## Screening crystals of four elements for a target effective hole mass

The search looked for an effective hole mass of 0.9 mₑ, within 0.1 mₑ, among 11 crystals of four elements. Each candidate was calculated in turn in VASP at the LDA level.

The following table lists the band gap of every candidate, as obtained in earlier calculations.

```
candidate   structure  band gap (eV)
SrLa2HfO6      P2_1/c           4.40
ZnAlBiS4          I-4           1.06
MgZn2CdO4          Pm           0.71
Sc2AlGa2N5        R3m           0.62
WMoTe2Se2       P-6m2           0.65
Al5BPN5          P3m1           1.49
Al2InSb2As      I-4m2           0.37
ZrTiPb2O6        I4/m           1.89
La2AlBiO6        C2/m           2.31
NaLiZn3Te4      F-43m           1.17
SiGeSnN4       P2_1/m           1.88
```

Earlier results for crystals of four elements showed that those with a larger band gap mostly had a larger effective hole mass, and this guided the choice of candidates.

The calculation for WMoTe2Se2, the starting candidate, gave 0.7 mₑ. The result was too low, so a crystal with a larger band gap was taken next: ZnAlBiS4, whose band gap is 1.06 eV. It gave 0.8 mₑ. With this result the crystal sought was found, and no further candidates were calculated.